**Finding the biaxial strain in the (001) plane that gives In2Au (antifluorite) a chosen density**

This section asks what biaxial strain in the (001) plane brings the density of In2Au (antifluorite) to 10.389 g/cm³. A tolerance of 0.010 g/cm³ applies, and the calculations use PBEsol in the unnamed code. The accessible settings are limited to -3, -2, -1 and 0 %.

The first setting tried is 0 %. It gives 10.159 g/cm³.

So far the value is too low. The relevant fact is that stretching a crystal usually lowers its density. Accordingly, -2 % is tried next. Its result is 10.309 g/cm³.

Fitting a straight line through the last two runs suggests about -3.1 %. At -3 %, the nearest available setting, the value is 10.392 g/cm³.

This result is within the tolerance. No further run is needed.